### Tuning the minimum direct gap of HfO2 (I4_1/amd) by biaxial strain in the (001) plane

Problem: for HfO2 (I4_1/amd), which biaxial strain in the (001) plane brings the minimum direct gap to 4.767 eV within 0.010 eV? Each trial is a PBEsol calculation in VASP. The available settings are limited to -1, -0.5, 0, +0.5 and +1 %.

We begin at −0.5 % and obtain 4.702 eV. The value is below the target, but one point gives no direction. A second run at +0.5 % gives 4.589 eV. Drawing a straight line through the last two points puts the target near −1.08 %. We run the nearest setting, −1 %, and get 4.762 eV. This matches 4.767 eV within the tolerance, which ends the search.